Screening crystals of space group P-3m1 for a target basal-plane thermal expansion coefficient at 300 K

This search goes through 11 crystals of space group P-3m1, calculating the basal-plane thermal expansion coefficient at 300 K of each in turn with PBEsol in Quantum ESPRESSO 7.5, until one reaches 8.06 ×10⁻⁶/K within 0.20 ×10⁻⁶/K. Known values of the Debye temperature, from earlier calculations, for each candidate:

<table>
<tr><th>candidate</th><th>elastic Debye temperature (K)</th></tr>
<tr><td>BaCd2As2</td><td>234.41</td></tr>
<tr><td>SiGe</td><td>437.21</td></tr>
<tr><td>CaMg2Sb2</td><td>287.63</td></tr>
<tr><td>AlIn2N3</td><td>588.26</td></tr>
<tr><td>SrCd2As2</td><td>250.52</td></tr>
<tr><td>SrZn2As2</td><td>291.46</td></tr>
<tr><td>SrMg2Sb2</td><td>269.68</td></tr>
<tr><td>BaCd2P2</td><td>280.45</td></tr>
<tr><td>BaMg2Sb2</td><td>249.72</td></tr>
<tr><td>Al2GaN3</td><td>966.53</td></tr>
<tr><td>SrZn2N2</td><td>511.77</td></tr>
</table>

Guiding the choice is a trend from earlier results for crystals of space group P-3m1: those with a higher Debye temperature mostly have a smaller basal-plane thermal expansion coefficient at 300 K. For SrMg2Sb2, the first candidate, the basal-plane thermal expansion coefficient at 300 K is 11.96 ×10⁻⁶/K. Above target, so the search moves to a higher Debye temperature: AlIn2N3 at 588.26 K gives 10.85 ×10⁻⁶/K. Too high. Turning to a higher Debye temperature, the next candidate is Al2GaN3 (966.53 K), which gives 8.06 ×10⁻⁶/K. The search ends here, after three runs: this crystal meets the target, 8.06 ×10⁻⁶/K.